# Which share of Si replaced by Ge gives SiO2 (Fd-3m) the wanted volume per atom

We search for the share of Si replaced by Ge that brings the volume per atom of SiO2 (Fd-3m) to 20.375 Å³, with a tolerance of 0.200 Å³. Each run uses PBEsol in VASP 6.6.1. The calculations can be set up for the following settings and no others: 0, 25, 50, 75 and 100 %.

A first run at 0 % returns 17.135 Å³. The first result, taken at an end of the range, was too low. This leaves only one direction open. Running with 25 % gives 17.994 Å³. A straight line through the last two points hits the target at about 94 %. At 100 %, the closest available, we obtain 20.840 Å³. The target lies between the results at 25 % and 100 %, so the next run is at 75 %. It gives 19.845 Å³. The settings 75 % and 100 % are neighbours, and the target of 20.375 Å³ lies between their results. Neither result is within the tolerance. The closest is 100 %, with 20.840 Å³. A straight line between the two results reaches the target at about 88 %.